The search looks among 9 crystals of space group P-3m1 for one with a maximum zone-centre phonon frequency without LO shift of 155.8 cm⁻¹ ± 20.0 cm⁻¹. Candidates are calculated one by one with PET-MAD-S 1.6 in UPET 0.3.1. For each candidate, the volume per atom is known from earlier calculations:

| candidate | volume per atom (Å³) |
|---|---|
| Ti6CN5 | 9.7 |
| Hf2VN3 | 10.7 |
| Nb3Mo3C2N4 | 10.7 |
| LaAl2Ge2 | 22.4 |
| KAgBr2 | 29.3 |
| Cs2NaI3 | 48.3 |
| TaMo2N3 | 10.3 |
| Zr6CN5 | 12.3 |
| Hf6CN5 | 11.8 |

The search draws on a trend seen earlier for crystals of space group P-3m1: a larger volume per atom mostly comes with a lower maximum zone-centre phonon frequency without LO shift. We start with Nb3Mo3C2N4: 584.8 cm⁻¹. To bring the value down, KAgBr2 is chosen for its larger volume per atom of 29.3 Å³. It yields 153.3 cm⁻¹. This crystal meets the target of 155.8 cm⁻¹, and the search stops here.